The biaxial strain in the (110) plane is adjusted until the strain normal to the plane of SmGa2Pd2 (I4/mmm) lies within 0.20 % of 3.25 %. Each run uses LDA as implemented in VASP. The available runs cover the settings -2, -1, +1 and +2 %. No other setting can be run.

The search begins at +2 %, which gives -1.53 %.

The last result was too low. The correction follows from the fact that a crystal that is stretched in a plane usually gets thinner across it. The next run was made at -1 %. This gave 1.48 %.

A linear estimate puts the target at roughly -2.8 %. The nearest setting, -2 %, gives 3.37 %.

This result lies within the tolerance, so the search ends here.